At which pressure does TaSn2Se3S3 (P3m1) reach a lattice parameter c of 17.533 Å, within 0.020 Å? We settle this with LDA calculations done in GPAW 26.7.0. The setup allows runs at 0, 0.5, 1 and 1.5 GPa only, and nothing in between.

The search begins at 0.5 GPa, with a result of 17.355 Å. Our current value was too low. Physics helps here: pressure usually shortens the lattice parameters. That fixes the side of the next setting, 0 GPa, and the run there gave 17.529 Å. The value is within the tolerance, and we stopped the search at this point, after two runs in total.